### Crystals of space group R3m that contain nitrogen: identification of a crystal with a specified bulk modulus

Target: bulk modulus of 216.46 GPa, within 6.00 GPa, among 10 crystals of space group R3m that contain nitrogen. Method MACE-MPA-0, program MACE, one candidate per run. For reference, the formation energy of each candidate, known from previous calculations, is tabulated here.

| candidate | formation energy (eV/atom) |
|---|---|
| Y2Sc2GaN5 | -1.418 |
| AlFe3N4 | -0.290 |
| HfTi4Cr2N7 | -1.371 |
| Ga8As4P3N | -0.305 |
| Al4Ga4As3PN4 | -0.363 |
| AlIn3SbN3 | 0.018 |
| ScAlIn2N4 | -0.588 |
| Al8As4P3N | -0.536 |
| In8As4P3N | -0.138 |
| YScIn2N4 | -0.748 |

Earlier results for crystals of space group R3m that contain nitrogen show that those with a higher formation energy mostly have a lower bulk modulus. This trend, which holds for crystals of space group R3m that contain nitrogen, was used to guide the choice.

In8As4P3N is calculated first: 60.08 GPa. Since the result is too low, HfTi4Cr2N7 follows, its formation energy being lower at -1.371 eV/atom. It gives 229.72 GPa. Since the result is too high, YScIn2N4 follows, its formation energy being higher at -0.748 eV/atom. It gives 160.98 GPa. End of search, target 216.46 GPa. The formation energy of the wanted crystal is placed between -1.371 eV/atom and -0.748 eV/atom by the results so far and by the guiding rule. None of the remaining candidates has a formation energy in this interval. Of the crystals computed, HfTi4Cr2N7 came closest, with 229.72 GPa.